We want the strain along [0001] under uniaxial stress at which NiIrSi4 (R-3m) has a volume per atom of 14.253 Å³, within 0.005 Å³. To find it, runs are made with PBEsol in VASP 6.6.1. Calculations can be run only at the following settings: -0.8, 0, +0.8 and +1.6 %.

The search starts at 0 %. The result there is 14.188 Å³. The current value is too low. It is known that stretching a crystal usually gives it more volume, so the appropriate next step is +0.8 %, for which the value is 14.222 Å³. Drawing a straight line through the last two results, we expect the target at about +1.53 %. The nearest setting we can use is +1.6 %. It gives 14.251 Å³. The value lies inside the tolerance, so the search finishes with three runs.